Finding the biaxial strain in the (001) plane that gives Rb2PtI6 (Fm-3m) a target volume per atom

For Rb2PtI6 (Fm-3m), the volume per atom should come to 41.3 Å³, within 0.1 Å³. Calculations with r2SCAN in VASP 6.6.1 determine the biaxial strain in the (001) plane needed. Calculations are available only at the following settings: -3, -1.5, 0, +1.5 and +3 %.

The first run, at 0 %, gives 40.9 Å³. So far the result is too low. It is known that stretching a crystal usually gives it more volume. The search therefore continues with +3 % and obtains 41.8 Å³. From the last two runs, a linear estimate gives about +1.3 %. The closest available setting, +1.5 %, yields 41.4 Å³. Here the result meets the tolerance, and the search ends.